### Screening crystals of space group P2/m by mean nearest-neighbour distance

Which of 10 crystals of space group P2/m has a mean nearest-neighbour distance of 2.1246 Å, within 0.0300 Å? The mean nearest-neighbour distance was calculated with MS2 in VASP, one candidate at a time.

Below are the candidates with their mean atomic mass, a property known in advance.

```
candidate   mean atomic mass (u)
MnGaSe2Cl                     64
CoNi2RuSi8                    42
CoNi2WSi8                     49
BiSb                         165
HfTi5N6                       42
TaVO5                         45
MnGaSe2Br                     73
MnGaSe2I                      82
TaSbO5                        55
CoNi2IrSi8                    49
```

Earlier results for crystals of space group P2/m show that those with a higher mean atomic mass mostly have a larger mean nearest-neighbour distance. This guides the choice of the next candidate. The search begins with BiSb, which gives 2.9714 Å. Too high, so we looked for a lower mean atomic mass. The choice is MnGaSe2Cl, whose mean atomic mass is 64 u, and the result is 2.5296 Å. Above the target, so the search turns to a lower mean atomic mass. For HfTi5N6, with a mean atomic mass of 42 u, the result is 2.1168 Å. That settles it. This crystal is the one looked for, after three runs in total.